# On the biaxial strain in its plane required for a prescribed minimum direct gap of TlBr (single layer)

This study seeks the biaxial strain in its plane that brings the minimum direct gap of TlBr (single layer) to 3.07 eV, within 0.01 eV, by means of PW91 calculations with GPAW. The available runs are restricted to settings of 0, +0.8, +1.6 and +3.2 %.

The search starts at 0 % and returns 2.96 eV.
A result that is too low at the outermost setting leaves only one direction open. The subsequent run therefore used +0.8 %, for which the value was 2.99 eV.
A linear estimate based on the last two runs places the target near +2.93 %. The closest available setting is +3.2 %, which yields 3.08 eV.
This falls within the tolerance, and the search is accordingly concluded.